## MgSnO2 (P4mm) with the pressure varied to match a required minimum direct gap

We wanted to find the pressure at which the minimum direct gap of MgSnO2 (P4mm) came to 1.86 eV, within 0.02 eV, and answered this with RPBE+D3 calculations in VASP 6.6.1. Only 0, 2, 4 and 8 GPa were open to calculation, so the answer had to be chosen from among these values.

We began at 4 GPa and obtained 1.64 eV. The value was too low. Since one run could not tell us the direction, we tried 2 GPa next and obtained 1.75 eV. A straight line through the last two runs reached the target at about 0.0 GPa. The nearest available setting was 0 GPa, which gave 1.87 eV. This was within the tolerance of the target, and the search ended after three runs.